The search covers 14 crystals with the rock-salt structure. The goal is a volume per atom of 21.84 Å³, within 0.80 Å³. One by one, candidates get a vdW-DF-cx calculation in VASP 6.6.1.

We already know the mean atomic mass of all candidates. Here it is.

\begin{tabular}{lr}
\hline
candidate & mean atomic mass (u) \\
\hline
SiSn & 73.4 \\
CdO & 64.2 \\
CoO & 37.5 \\
InTe & 121.2 \\
BeTe & 68.3 \\
ZnO & 40.7 \\
NbC & 52.5 \\
TaC & 96.5 \\
SnTe & 123.2 \\
ZrN & 52.6 \\
VC & 31.5 \\
InSe & 96.9 \\
ScBi & 127.0 \\
MoP & 63.5 \\
\hline
\end{tabular}

Earlier results give a useful hint, at least for crystals with the rock-salt structure. The mean atomic masses and volumes per atom mostly move together. So a candidate with a higher mean atomic mass likely has a larger volume per atom.

The search begins with BeTe. The calculation gives 19.10 Å³.

Too low. SiSn has a higher mean atomic mass, namely 73.4 u, so it comes next. It gives 22.09 Å³.

The result is within the tolerance of the target value. This crystal is the answer.